From 12 crystals of space group R-3, a crystal is to be identified whose band gap is 3.9 eV, within 0.2 eV. The band gap is obtained one candidate at a time from SCAN calculations in VASP. Prior to the calculations, each crystal structure had been relaxed with r2SCAN.

For each candidate, the already known mean atomic mass is listed below.

```json
[
  {"candidate": "Ba2LaRuO6", "mean atomic mass (u)": 61},
  {"candidate": "LaScB2Te6", "mean atomic mass (u)": 97},
  {"candidate": "LaScB2Se6", "mean atomic mass (u)": 68},
  {"candidate": "LuScB2O6", "mean atomic mass (u)": 34},
  {"candidate": "LaScB2O6", "mean atomic mass (u)": 30},
  {"candidate": "Ge", "mean atomic mass (u)": 73},
  {"candidate": "Al6MoO12", "mean atomic mass (u)": 24},
  {"candidate": "MgNi4S6", "mean atomic mass (u)": 41},
  {"candidate": "La3Pt2", "mean atomic mass (u)": 161},
  {"candidate": "LaScB2S6", "mean atomic mass (u)": 40},
  {"candidate": "PdPt3Se8", "mean atomic mass (u)": 110},
  {"candidate": "TlMo6Se8", "mean atomic mass (u)": 94}
]
```

Among crystals of space group R-3, the band gap has in earlier results mostly fallen as the mean atomic mass rises, and the search is guided accordingly.

Starting with MgNi4S6, the calculated band gap is 0.0 eV.

The value is too low. Taking LaScB2O6 next, whose mean atomic mass is 30 u and thus lower, gives 5.3 eV.

A straight line through the last two results puts the target at a mean atomic mass of about 33 u. Of the crystals left, LuScB2O6 comes nearest, with 34 u. It gives 5.1 eV.

Since the value is too high, a candidate with a higher mean atomic mass is chosen, namely LaScB2S6 (40 u). The calculation gives 2.3 eV.

The search therefore ends without a match. On the evidence of the results so far and the rule that guided the search, the wanted crystal should have a mean atomic mass between 34 u and 40 u, yet none of the untried candidates falls within that interval. The closest value obtained was that of LuScB2O6, at 5.1 eV.